## The heat capacity at 300 K of TlBiS2 (R-3m) as a function of pressure

To pin down the pressure at which TlBiS2 (R-3m) had a heat capacity at 300 K of 25.19 J/(K·mol of atoms), within 0.04 J/(K·mol of atoms), a series of PET-OMAD-S runs was made in UPET. Only a fixed set of settings was available for the simulations: 0, 2, 4 and 6 GPa.

The first run, at 4 GPa, gave 24.43 J/(K·mol of atoms).

The value was below the target, but one run gave no direction, so the next was made at 2 GPa, giving 24.66 J/(K·mol of atoms).

That step went the right way but not far enough, so the next run was at 0 GPa, further on. It gave 25.18 J/(K·mol of atoms).

This matched 25.19 J/(K·mol of atoms) closely enough, and the search was complete.